**Finding the biaxial strain in the (100) plane at which Lu2Si2O7 (C2/m) reaches a wanted mean nearest-neighbour distance**

Using the unnamed code with PBEsol, we search for the biaxial strain in the (100) plane at which the mean nearest-neighbour distance of Lu2Si2O7 (C2/m) equals 1.7418 Å, allowing 0.0010 Å. Runs can be performed at -3, -1.5, 0, +1.5 and +3 %, but not at any intermediate setting.

We start at −3 %, which gives 1.7248 Å. Because stretching a crystal usually moves its atoms apart, a value that is too low points toward 0 %. That run gives 1.7360 Å. A straight line through the last two runs reaches the target at about +1.6 %. The nearest available setting, +1.5 %, gives 1.7417 Å. That result meets the target of 1.7418 Å within the tolerance, and we stop after three runs.